## Determination of the biaxial strain in the (110) plane that yields a prescribed minimum direct gap in AlBN2 (P-4m2)

At which biaxial strain in the (110) plane does the minimum direct gap of AlBN2 (P-4m2) come to 2.930 eV, within 0.004 eV? This is determined below with PBEsol in VASP. The settings considered here are restricted to -1, 0, +1 and +2 %.

A first calculation at 0 % gives 2.922 eV. Since the value is too low and the direction of change is not yet known, a second calculation is carried out at -1 %, yielding 2.834 eV. The direction of the previous step was incorrect. At +1 %, on the other side, 2.923 eV is obtained. The change was in the correct direction but insufficient. A run further on, at +2 %, yields 2.932 eV. This lies within the tolerance, and the search was concluded after four runs.